For PbTe (Cmcm), the share of Te replaced by Se is sought at which the mean nearest-neighbour distance equals 3.148 Å to within 0.020 Å. The runs are done with r2SCAN in GPAW. Runs are available only at 0, 12.5, 50, 75 and 100 %.

The search starts at 75 %, which gives 3.119 Å. This is too low, and one run does not show which way to go. A second run at 50 % gives 3.197 Å. Between the adjacent settings 50 % and 75 %, the result passes the target of 3.148 Å. Both values miss the tolerance. The best available is 75 %, giving 3.119 Å. Interpolating linearly, the target would be reached at about 66 %.